The following runs, performed with revPBE in PySCF 2.15.1, seek the thickness of a film with (100) faces that brings the density of states near the Fermi level of IrRu (C2/m) to 1.491 states/eV per atom, with a tolerance of 0.020 states/eV per atom. The crystal structures had been relaxed with PBEsol before these calculations were performed. Calculations are available only at the following settings: 4.4, 8.8, 13.2 and 17.5 Å.

The search begins at 17.5 Å, where the result is 1.053 states/eV per atom. At the extreme setting used first, the value was too low. This leaves only the settings on one side to be tried. The run at 8.8 Å gives 1.214 states/eV per atom. Although the last step brought the value closer to the target, it was insufficient, and a run at 4.4 Å, further along, follows. It yields 1.498 states/eV per atom. This is close enough to the target of 1.491 states/eV per atom to satisfy the tolerance. The search therefore ends, having required three runs.